This entry tracks a search over strain along [111] under uniaxial stress for Li2InPd (F-43m). The target is a volume per atom of 15.88 Å³ within 0.01 Å³, and each run uses PBEsol in VASP. We can run at 0, +0.75, +1.5 and +2.25 %, with nothing in between.

The search starts at +1.5 %, which gives 15.82 Å³. Because stretching a crystal usually gives it more volume, a value that is too low means stepping toward +2.25 %. Result: 15.88 Å³. That meets the target: +2.25 % gives 15.88 Å³, after two runs in total.